The task is to pick out, from 13 crystals that contain sulfur, one that has a band gap of 2.894 eV within 0.100 eV. We calculate the band gap for a single candidate at a time with RPBE, run in GPAW.

Earlier calculations have already provided the volume per atom for every candidate, as shown in the table below.

| candidate | volume per atom (Å³) |
|---|---|
| HgPbS2 (P-4m2) | 32.81 |
| Ge4Te3S (Pm-3m) | 26.23 |
| MgHgS2 (P-4m2) | 25.84 |
| ZnS (zinc blende) | 20.90 |
| MgS (rock salt) | 18.32 |
| Zr3Te2S (R32) | 22.56 |
| Zn4Se3S (P-43m) | 23.49 |
| Zn2SeS (P-4m2) | 22.60 |
| PbS (rock salt) | 27.99 |
| Hg3TeSeS (P3m1) | 32.80 |
| YTlS2 (R-3m) | 27.61 |
| ZnBeS2 (P-4m2) | 17.77 |
| ZnS (wurtzite) | 20.92 |

To choose among the candidates, we rely on earlier results for crystals that contain sulfur. In those, a larger volume per atom has mostly been accompanied by a smaller band gap. We begin with HgPbS2, whose band gap comes out as 0.642 eV. To bring the value up toward the target, we pick a crystal with a smaller volume per atom, namely Zn2SeS with 22.60 Å³. It yields 1.507 eV. This is too low, so we next try a crystal with a smaller volume per atom: ZnBeS2, whose volume per atom is 17.77 Å³. It gives 3.233 eV. A linear estimate from the last two results gives a volume per atom of about 18.72 Å³. The closest remaining candidate is MgS, at 18.32 Å³. The result is 2.866 eV. With this result we have found the crystal we were after, and no further calculations are needed. In total, the search for 2.894 eV took four runs.